### Volume per atom of crystals of three elements: search for a set value

Question: which of the 12 crystals of three elements has a volume per atom of 12.150 Å³, within 0.700 Å³? The volume per atom is calculated with rSCAN in VASP 6.6.1, one candidate at a time. The mean atomic mass of each candidate is already known:

| candidate | mean atomic mass (u) |
|---|---|
| Li2GaPt (F-43m) | 69.7 |
| BaRh2As2 (I4/mmm) | 98.6 |
| KLaTe2 (R-3m) | 108.3 |
| Nb2GeC (P6_3/mmc) | 67.6 |
| LiHF2 (R-3m) | 11.5 |
| Sc3HfN4 (Pm-3m) | 46.2 |
| Mg2TeSe (Pmn2_1) | 63.8 |
| LuPd2Si2 (I4/mmm) | 88.8 |
| ScNbO4 (P2/c) | 33.6 |
| TiRuSb (half-Heusler) | 90.2 |
| LiY2Si2 (P4/mbm) | 48.2 |
| NbCoRu2 (P4/mmm) | 88.5 |

In earlier results for crystals of three elements, the volume per atom is mostly larger where the mean atomic mass is higher. This is used to select among the candidates.

First candidate: BaRh2As2, with a volume per atom of 21.400 Å³. Too high, so a crystal with a lower mean atomic mass is next: Nb2GeC, with mean atomic mass 67.6 u. It gives 14.460 Å³. Linear estimate from the last two results: mean atomic mass about 57.3 u. Closest remaining candidate: Mg2TeSe, at 63.8 u. Result: 29.701 Å³. Against the rule of thumb, Mg2TeSe moved the result away from the target. Mean atomic mass alone does not decide, and the search goes on. Since the last result is too high, the next candidate has a lower mean atomic mass: LiHF2, at 11.5 u, giving 8.138 Å³. Since the last result is too low, the next candidate has a higher mean atomic mass: ScNbO4, at 33.6 u, giving 11.801 Å³. ScNbO4 meets the target with 11.801 Å³, after five runs.